Identifying one of the crystals with the cubic perovskite structure with a specified shear modulus

The task is to find which of 9 crystals with the cubic perovskite structure has a shear modulus of 34 GPa, within 3 GPa. The shear modulus is calculated for one candidate at a time with SevenNet-0 in SevenNet. Earlier calculations provide the mean nearest-neighbour distance for every candidate, as given in the following table.

\begin{tabular}{lr}
\hline
candidate & mean nearest-neighbour distance (Å) \\
\hline
CsCdCl3 & 2.89 \\
TaCdO3 & 2.18 \\
NdCuO3 & 2.08 \\
RbZnF3 & 2.27 \\
CsNiF3 & 2.30 \\
CaTiO3 & 2.11 \\
CsTlF3 & 2.60 \\
BaZrO3 & 2.30 \\
BaInH3 & 2.33 \\
\hline
\end{tabular}

Among crystals with the cubic perovskite structure, a larger mean nearest-neighbour distance has in earlier results mostly gone with a lower shear modulus, and the selection is made accordingly. The search began with BaInH3. Its shear modulus came out as 5 GPa. The value lies below the target. The next calculation was for CaTiO3, which has a smaller mean nearest-neighbour distance (2.11 Å), and the result was 98 GPa. Drawing a straight line through the previous two results pointed to a mean nearest-neighbour distance of about 2.26 Å. Among those left, RbZnF3 (2.27 Å) was closest. Its result was 31 GPa. This identifies the crystal in question, and no further candidates were examined.